The aim is to find the biaxial strain in the (110) plane at which the volume per atom of SrTiO3 (cubic perovskite) reaches 11.66 Å³, within 0.03 Å³. This is determined by calculations with rigid-ion Morse in LAMMPS. Runs are restricted to the settings -3.6, -2.4, -1.2 and 0 %.

The search begins at 0 %, where the result is 12.07 Å³. At this stage the result was too high. It is known that stretching a crystal usually gives it more volume. Accordingly, the search moved to -1.2 %, where the calculated value was 11.87 Å³. The straight line through the two most recent points crosses the target at about -2.5 %. A run at -2.4 %, the nearest available setting, gives 11.68 Å³. This result lies within the tolerance, and the search ended.